Locating, among point defects in crystals that contain hafnium, a crystal of given defect formation energy

Which of 9 point defects in crystals that contain hafnium reaches a defect formation energy of 16.057 eV, within 0.300 eV? To answer this, I computed the defect formation energy of one candidate at a time with MACE-MPA-0 in MACE 0.3.16. From earlier calculations, I compiled the outward shift of the neighbours of all candidates, as listed below.

| candidate | crystal structure | defect | mean outward shift of neighbours (Å) |
|---|---|---|---|
| ZrHfTi4N6 | C2/m | Ti vacancy (site 1 of 2), cell of 23 atoms | 0.1 |
| HfO2 | P4_2/nmc | Hf vacancy, +1% biaxial strain in the (001) plane, cell of 23 atoms | 0.4 |
| HfTi2NbO8 | Cm | Ti vacancy (site 2 of 2), cell of 35 atoms | 0.2 |
| Sr2HfSnO6 | C2/m | Sr vacancy, cell of 29 atoms | 0.3 |
| HfB2 | P6/mmm | Hf vacancy, cell of 23 atoms | 0.0 |
| HfTiSi2Ge2 | F222 | Si vacancy, cell of 35 atoms | 0.0 |
| Li2HfF6 | P-31m | Hf-on-Li antisite, cell of 27 atoms | 0.0 |
| HfNbCN | R3m | Hf-on-Nb antisite, cell of 28 atoms | 0.0 |
| HfSn3O8 | P2/m | O vacancy (site 4 of 4), cell of 23 atoms | 0.1 |

Within point defects in crystals that contain hafnium, earlier calculations show that the defect formation energy mostly rises together with the outward shift of the neighbours, such that a larger outward shift of the neighbours means a higher defect formation energy. The search followed this trend. I started the search with the Si vacancy in HfTiSi2Ge2, whose defect formation energy came out as 1.562 eV. With the result too low, I selected the Hf vacancy in HfO2, which has a larger outward shift of the neighbours of 0.4 Å. It yielded 15.992 eV. This matches the target of 16.057 eV within the tolerance, so the search ended here after two runs.